### Which of the crystals of space group R-3m has the desired maximum zone-centre phonon frequency without LO shift?

The task is to find, among 11 crystals of space group R-3m, a crystal with a maximum zone-centre phonon frequency without LO shift of 414 cm⁻¹, give or take 20 cm⁻¹. Calculations with AM05, carried out in SIESTA 5.4.2, are made for one candidate after another.

Each candidate's mean nearest-neighbour distance is available from earlier calculations, and the table that follows sets these values side by side.

| candidate | mean nearest-neighbour distance (Å) |
|---|---|
| SrHfN2 | 2.3383 |
| Cd2NF | 2.3798 |
| K6SeC | 3.0473 |
| Ba2CuClO2 | 2.3079 |
| Cu3AgO2 | 1.8950 |
| Ge2SeS | 2.7336 |
| YAlN2 | 2.2064 |
| CdGeN2 | 1.8834 |
| Pb2TeSe | 3.1344 |
| MgSn2Bi2 | 3.0703 |
| SrLa | 3.8482 |

The choice of candidates is guided by what earlier results show for crystals of space group R-3m, namely that those with a larger mean nearest-neighbour distance mostly have a lower maximum zone-centre phonon frequency without LO shift.

Our first calculation is for CdGeN2, and it returns a maximum zone-centre phonon frequency without LO shift of 869 cm⁻¹.

That result is too high, so a crystal with a larger mean nearest-neighbour distance comes next: K6SeC, whose mean nearest-neighbour distance is 3.0473 Å. It gives 287 cm⁻¹.

The linear estimate based on the two most recent results is a mean nearest-neighbour distance of about 2.7933 Å. Ge2SeS comes closest among the remaining crystals, at 2.7336 Å, and gives 201 cm⁻¹.

The calculation for Ge2SeS goes against the rule of thumb, since the result moved away from the target. Other factors besides the mean nearest-neighbour distance matter, but we continue the search. Because the last value is too low, the next candidate should have a smaller mean nearest-neighbour distance. YAlN2, at 2.2064 Å, is chosen and yields 617 cm⁻¹.

From the last two points, a straight line reaches the target at a mean nearest-neighbour distance of about 2.4637 Å. We therefore calculate Cd2NF, whose mean nearest-neighbour distance of 2.3798 Å is closest, and obtain 400 cm⁻¹.

This is within the tolerance around the target of 414 cm⁻¹, so the crystal sought has been found.